At what strain along [100] under uniaxial stress does the uniaxial stress of ZnSb (Pbca) come to 1.12 GPa, give or take 0.10 GPa? This search answers the question with MACE-MPA-0+D3(BJ) calculations run in MACE. Runs are available at -2, -1, +1 and +2 % and at no other settings.

A first calculation at -1 % returns -0.55 GPa. The value obtained so far is too low. Since more stretching needs more tensile stress, the next run uses +1 %, which gives 0.53 GPa. The linear estimate from the last two runs is about +2.1 %. The nearest setting we can use is +2 %, and it gives 1.05 GPa. The result is close enough to the target of 1.12 GPa, and no further runs are needed.